## Finding a crystal with a given work function among films that contain germanium

The aim of this search is to find which of 11 films that contain germanium has a work function of 4.10 eV, within 0.05 eV. The work function is calculated with PBE in VASP for one candidate at a time. Earlier calculations provide the mean nearest-neighbour distance of each candidate, and the table below summarises them.

```
candidate         crystal structure    film  mean nearest-neighbour distance (Å)
Mg5Ge(10-10)                    R32   4.7 Å                                 2.93
SrAlGe(11-20)                 P-6m2   6.5 Å                                 2.76
Ni2Ge(100)                     Pnma   7.7 Å                                 2.38
PtRuSiGe(001)                  P2_1  14.8 Å                                 2.40
HfTiSi3Ge(100)                   C2   8.7 Å                                 2.56
NiIrSiGe(100)                Pmn2_1   3.5 Å                                 2.32
TiGe2(100)                     Fddd   6.3 Å                                 2.57
LaCo2Ge2(101)                I4/mmm   3.8 Å                                 2.28
YTlGe(010)                     Cmcm  20.7 Å                                 2.98
HfVGe(001)                   I4/mmm  21.6 Å                                 2.65
Ti3NiPt2Ge3(100)              I-4m2   8.3 Å                                 2.47
```

Among films that contain germanium, earlier results show that those with a larger mean nearest-neighbour distance mostly have a smaller work function. This trend guided the choice of candidates.

For TiGe2(100), the first candidate, the work function is 4.03 eV. With the result too low, HfTiSi3Ge(100) is chosen next for its smaller mean nearest-neighbour distance of 2.56 Å. It gives 4.10 eV. The result agrees with the target of 4.10 eV within the tolerance, and the search among the crystals ends here.